Adjusting strain along [11-20] under uniaxial stress to reach a set uniaxial stress for SiGe (wurtzite)

Calculations with PET-OMAD-S in UPET 0.3.1 serve to determine the strain along [11-20] under uniaxial stress at which SiGe (wurtzite) reaches a uniaxial stress of 1.27 GPa, within 0.30 GPa. Calculations can be carried out only at the following settings: -2.4, -1.2, +1.2 and +2.4 %.

The search starts at −1.2 %, which gives −1.60 GPa. So far the result is too low, and more stretching needs more tensile stress. This points to +1.2 % as the next setting, which yields 1.34 GPa.

The search is complete, since this value is within the tolerance. An interpolation between the runs places exactly 1.27 GPa at about +1.14 %.